**Screening crystals that contain aluminium for a target shear modulus**

Using MACE-MPA-0 in MACE, we calculate the shear modulus of 11 crystals that contain aluminium one at a time until we find one at 55 GPa, within 3 GPa.

Earlier calculations already give the volume per atom for every candidate. These values are collected here.

| candidate | volume per atom (Å³) |
|---|---|
| YAl4N5 (C2/m) | 10.3 |
| Hf2AlC (Imm2) | 15.6 |
| AlGaInN3 (Cmc2_1) | 12.6 |
| Al3CoNi (Imm2) | 13.2 |
| Sc2Al2InN5 (R-3m) | 10.6 |
| Al2B3As5 (C2) | 17.3 |
| BaAl2PbO6 (P4/mmm) | 11.8 |
| Al2Ga3InAs3N3 (P31m) | 17.1 |
| Al3Ag (P4/mmm) | 16.7 |
| Al5CoIr (Cm) | 14.2 |
| Al5P4N (R3m) | 18.6 |

Within crystals that contain aluminium, earlier results link a larger volume per atom to a lower shear modulus in most cases. This relation shapes the choice of candidates.

We started with Al5CoIr, which gives 44 GPa. That is too low, so the next candidate should have a smaller volume per atom. We chose Al3CoNi, whose volume per atom is 13.2 Å³, and it gives 54 GPa. This is within the tolerance, so this crystal is the one sought.